Which pressure brings the volume per atom of Si2Ge2Sn (R3m) to 24.2 Å³, within 0.1 Å³? Calculations with GFN1-xTB, carried out in tblite 0.8.0, settle this. The settings open to calculation are 0, 1, 2 and 4 GPa.

The first run, at 1 GPa, gives 24.6 Å³. At this stage the value is too high. Because pressure lowers the volume per atom, the search moves to 4 GPa. The result is 23.7 Å³.

A linear estimate from the last two runs puts the target near 2.3 GPa. We run at 2 GPa, the closest available setting, and obtain 24.2 Å³. With 24.2 Å³, the run at 2 GPa satisfies the target of 24.2 Å³.

The following table gathers the runs just described. Their order is the order of execution.

```
pressure (GPa),volume per atom (Å³)
1,24.6
4,23.7
2,24.2
```